## Finding the share of W replaced by Ta that gives W2Mo (Fmmm) its wanted lattice parameter c

For W2Mo (Fmmm), we search for the share of W replaced by Ta that brings the lattice parameter c to 13.497 Å, within 0.020 Å. Each run uses EAM in LAMMPS 22 Jul 2025. The available runs use 0, 25, 50, 75 and 100 %, and nothing lies in between.

We start at 75 % and obtain 13.692 Å. We need a second point, because the value is too high and one run does not show the way. At 50 % we get 13.587 Å. A linear estimate from the last two runs puts the target near 29 %. We run the nearest available setting, 25 %, and obtain 13.511 Å. This meets the target of 13.497 Å within the tolerance, after three runs in total.